Which of 12 crystals of three elements has an elastic constant C12 of 30 GPa, within 2 GPa? The elastic constant C12 is calculated with optB88-vdW in CP2K, one candidate at a time. Values of the mean nearest-neighbour distance from earlier calculations are collected below for all candidates.

```
candidate         structure  mean nearest-neighbour distance (Å)
La2CdS4              spinel                                 2.72
SrSiN2               P4/nmm                                 2.00
As2Te2Se               R-3m                                 2.86
CdIBr                  P3m1                                 2.91
Sc2Te2Se               R-3m                                 2.84
Al4As3P               P-43m                                 2.43
SrSnO3     cubic perovskite                                 2.23
Ge3I5Br                P3m1                                 3.03
Ge3I4Br2              P-3m1                                 3.01
AlGaBi2                P3m1                                 2.79
LiTaTe2            P6_3/mmc                                 2.85
Cs2PtI6               Fm-3m                                 3.04
```

Earlier results for crystals of three elements show that those with a larger mean nearest-neighbour distance mostly have a lower elastic constant C12, and this guides the choice. The first candidate is Ge3I4Br2, with an elastic constant C12 of 13 GPa. Since the result is too low, CdIBr is chosen for its smaller mean nearest-neighbour distance (2.91 Å). It gives 18 GPa. From a linear estimate through the last two results, the target lies near a mean nearest-neighbour distance of 2.67 Å. The closest remaining candidate is La2CdS4, at 2.72 Å, giving 46 GPa. Drawing a straight line through the last two results points to a mean nearest-neighbour distance of about 2.83 Å. Sc2Te2Se, with 2.84 Å, is nearest among those left and gives 21 GPa. Using a straight line through the last two results, the target mean nearest-neighbour distance is about 2.80 Å. Among the remaining candidates AlGaBi2 is closest, at 2.79 Å, and yields 26 GPa. Across five runs, the search did not find the wanted crystal. Going by the results and the guiding rule, its mean nearest-neighbour distance ought to be between 2.72 Å and 2.79 Å. None of the untried candidates is in that range. The closest result came from AlGaBi2, at 26 GPa.